Question: at which pressure does the volume per atom of Pd4SiGe (P-6m2) reach 14.874 Å³, within 0.030 Å³? Calculations with PBE in GPAW answer it. Runs are available only at 0, 1.5, 3, 4.5 and 6 GPa.

The search starts at 1.5 GPa. The result is 14.752 Å³.

The value is too low, and pressure lowers the volume per atom. So 0 GPa comes next. It gives 14.893 Å³.

That is close enough to 14.874 Å³. Search done after two runs.

By interpolation between runs, the setting for exactly 14.874 Å³ is about 0.20 GPa.